We determine the pressure at which Si5Ge3Sn2C4 (R3m) has a volume per atom of 16.405 Å³. The tolerance is 0.020 Å³. Calculations use rev-vdW-DF2 as implemented in VASP 6.6.1. Calculations are available only at 0, 0.5, 1 and 1.5 GPa.

We start at 0 GPa. This gives 16.694 Å³. The current result is too high. It is known that pressure lowers the volume per atom. This points to 1 GPa, which yields 16.401 Å³. It matches 16.405 Å³ within the tolerance. The search ends after two runs. Between the runs, interpolation gives about 0.986 GPa for exactly 16.405 Å³.